# Finding the pressure that gives Mg2Zn5O7 (R3m) a chosen minimum direct gap

At what pressure does the minimum direct gap of Mg2Zn5O7 (R3m) reach 1.157 eV, to within 0.005 eV? We answer this with calculations using AM05 in VASP 6.6.1. The crystal structures used here had been relaxed beforehand with r2SCAN. Only the settings 0, 4, 8, 12 and 16 GPa are open to calculation, and no values in between can be tried.

Our first calculation is made at 0 GPa. It gives 1.042 eV. An extreme setting was used first, and it produced a value below what we want. The search can only go one way from there. The next run, with 8 GPa, gives 1.115 eV. The last two points, joined by a straight line, reach the target at about 12.6 GPa. At 12 GPa, the nearest setting, the result is 1.143 eV. We moved in the right direction, but too little. The next run, further on at 16 GPa, gives 1.170 eV. No available setting meets the tolerance. The neighbours 12 GPa and 16 GPa bracket 1.157 eV, yet both miss it by too much. The best we can offer is 16 GPa, which gives 1.170 eV. Interpolating linearly between them puts the target at roughly 14.1 GPa.